The question was at which share of Sr replaced by Ca the mean nearest-neighbour distance of SrS (rock salt) would be 3.026 Å, with a tolerance of 0.009 Å. It was answered by runs with PET-MAD-S 1.6 in UPET. Only the settings 0, 25, 50, 75 and 100 % were open to calculation.

The run at 100 % came first and gave 2.853 Å. The first run, at an extreme setting, had fallen short of the target. With only one direction open, 50 % came next. Its result was 2.944 Å. A linear estimate from the last two runs gave about 5 %, and the calculation was therefore made at 0 %, the nearest setting, yielding 3.024 Å. With this value inside the tolerance, the search was complete after three runs.